An elastic constant C11 of 256 GPa is wanted, within 30 GPa. The candidates are 16 crystals that contain nitrogen. Each is calculated in turn, with r2SCAN in VASP.

Earlier calculations give the following values of formation energy for the candidates.

| candidate | formation energy (eV/atom) |
|---|---|
| Ca6SiGeN2 (Fm-3m) | -0.81 |
| Ba3N (P6_3/mcm) | -0.48 |
| NbN (I4_1md) | -1.35 |
| TiNbN2 (P4/mmm) | -1.56 |
| ScN (rock salt) | -2.22 |
| MgGeN2 (P3m1) | -0.55 |
| Sc3AlN (Pm-3m) | -1.22 |
| GaBN2 (P-4m2) | -0.67 |
| Ca6AuSiN2 (Fm-3m) | -0.83 |
| Sc2InN3 (P-3m1) | -1.44 |
| AlN (zinc blende) | -1.67 |
| TaN (wurtzite) | -0.93 |
| Ca6SiSnN2 (Fm-3m) | -0.85 |
| TaN (rock salt) | -0.97 |
| CuSbN2 (I-42d) | 0.48 |
| BN (zinc blende) | -1.36 |

For crystals that contain nitrogen, earlier results indicate that a higher formation energy mostly goes with a lower elastic constant C11. The candidates are chosen with this in mind.

The first candidate is TiNbN2. Its elastic constant C11 comes out as 510 GPa.

Too high a value is found. Next comes TaN (wurtzite), whose formation energy is higher, at -0.93 eV/atom. The result is 347 GPa.

By a linear estimate, a formation energy of about -0.58 eV/atom is needed. The closest remaining candidate is MgGeN2 (-0.55 eV/atom). The result is 277 GPa.

The target of 256 GPa is met by this crystal. The search stops here.